The task is to find out at which biaxial strain in the (10-10) plane the minimum direct gap of Li4NCl (R-3m) equals 2.552 eV, within 0.010 eV, using calculations with r2SCAN in GPAW 26.7.0. Keep in mind that the structures were first relaxed with PBEsol, and only then were the values calculated with another method. For this question, the runs are limited to -1.5, 0, +1.5 and +3 %. Other settings cannot be computed here.

We start at +3 % and get 2.256 eV. Here is what we know so far: the first run used the end of the range, and its value is too low. The remaining settings all lie on one side of it. Trying +1.5 % next, we get 2.365 eV. A linear estimate based on the last two runs points to about −1.1 %. At −1.5 %, the nearest available setting, the result is 2.549 eV. This result is within the tolerance, and we are done after three runs.